Here, 12 crystals that contain barium are candidates, and the task is to find one whose band gap is 2.807 eV, within 0.100 eV. Band gap is calculated for each in turn with vdW-DF-cx in SIESTA. Relaxation of the structures had been done with PBE in advance. The table lists the mean atomic mass of each candidate, which is already known.

```
candidate            mean atomic mass (u)
BaMnSbF (P4/nmm)                    83.26
Ba2SrZr3O9 (P4/mmm)                 52.00
BaHf2SnO6 (P4/mmm)                  70.90
Ba3Al2Si2 (Immm)                    74.59
Ba3MgZn2B3O9F3 (R3)                 38.12
Ba2SrZr3O9 (Amm2)                   52.00
BaMnPbBi (Imm2)                    152.11
Ba2SrTi3O9 (Amm2)                   43.32
BaMnPbAs (Imm2)                    118.60
BaSrO2 (R-3m)                       64.24
Ba3Nb2ZnO9 (P-3m1)                  53.81
BaSnS3 (P6_3/mmc)                   70.44
```

For crystals that contain barium, earlier results indicate that the band gap is mostly smaller where the mean atomic mass is higher, which informs the choice of candidate.

Starting with Ba2SrZr3O9 (P4/mmm), the band gap comes out as 3.062 eV.

Ba3Nb2ZnO9 follows, as its mean atomic mass of 53.81 u is higher and the last result was too high. The result is 2.796 eV.

The search is complete, since this crystal's result is within the tolerance.